Task: find the strain along [0001] under uniaxial stress that gave Zn4TeSeS2 (P3m1) a minimum direct gap of 0.334 eV, to within 0.009 eV. The calculations were done with PBEsol in GPAW. The available settings were -2, -1, 0 and +1 %, and no calculations were made between or beyond them.

We began at 0 % and obtained 0.266 eV. The value was too low. Since one run could not tell us the direction, we tried -1 % next and obtained 0.329 eV. With the result inside the tolerance around the target of 0.334 eV, the search finished after two runs.